**Searching among crystals that contain barium for a prescribed formation energy**

Which of 9 crystals that contain barium has a formation energy of −3.49 eV/atom, within 0.09 eV/atom? We calculate the formation energy one candidate at a time with r2SCAN in VASP.

For each candidate, the mean nearest-neighbour distance is known from earlier calculations and is listed below.

| candidate | structure | mean nearest-neighbour distance (Å) |
|---|---|---|
| BaLi2O2 | I4_1/amd | 1.978 |
| BaIn3 | Cu3Au type | 3.532 |
| Ba3GaO | Pm-3m | 2.938 |
| BaSr2Ti3O9 | P-3m1 | 2.129 |
| Ba2SO | P4/mmm | 3.034 |
| Ba2TiNbO6 | P4/mmm | 2.192 |
| BaSrF4 | P4/nmm | 2.579 |
| BaMoO3 | cubic perovskite | 2.187 |
| Ba4Y2ScGaSe10 | Cm | 2.780 |

For crystals that contain barium, a higher formation energy has mostly been found together with a larger mean nearest-neighbour distance, and the selection relies on this. The first candidate is BaIn3, with a formation energy of −0.33 eV/atom. The value is too high. Next comes BaSr2Ti3O9, with a smaller mean nearest-neighbour distance of 2.129 Å, giving −3.48 eV/atom. The search concludes with this crystal, which matches the target.